The question was which of 11 crystals that contain carbon reaches a minimum direct gap of 0.6 eV within 0.1 eV, and we answered it by calculating one candidate at a time with rSCAN in GPAW. For each candidate the volume per atom is already known from earlier calculations:

```
candidate    structure  volume per atom (Å³)
Ga2CS             P3m1                 16.27
SrC2            I4/mmm                 19.01
SnC             P6_3mc                 15.94
MgC2            I4/mmm                 12.19
SnC        zinc blende                 15.96
SiC        zinc blende                 10.33
TiC        zinc blende                 13.07
Li2CN2          I4/mmm                 11.73
Al2CS             P3m1                 15.41
SrLi4TeC           R3m                 18.15
GeSiC2            P3m1                 11.14
```

Among crystals that contain carbon, a larger volume per atom has mostly gone with a smaller minimum direct gap in earlier results, and this guides which candidate to try. We started with SnC (P6_3mc), which gives 1.2 eV. Since the result is too high, we chose Ga2CS, whose volume per atom is larger at 16.27 Å³, and obtained 1.6 eV. The result for Ga2CS moved away from the target, against the rule of thumb, so the volume per atom is clearly not all that counts. We continued the search nonetheless. Since the result is too high, we chose SrLi4TeC, whose volume per atom is larger at 18.15 Å³, and obtained 0.6 eV. With this the target of 0.6 eV is met within the tolerance, and this crystal is the answer.